**The minimum direct gap of NiO2 (P-3m1) as a function of biaxial strain in the (0001) plane**

At what biaxial strain in the (0001) plane does the minimum direct gap of NiO2 (P-3m1) reach 1.06 eV within 0.01 eV? Runs with PBE+D3(BJ) in VASP settle this. Calculations are available only at -1, -0.5, 0, +0.5 and +1 %, so the answer must be chosen from these settings.

The first run, at 0 %, gives 1.02 eV.

The value is below the target. As a single point gives no direction, the next run is at -1 %, which yields 1.06 eV.

With this result inside the tolerance, the search stops.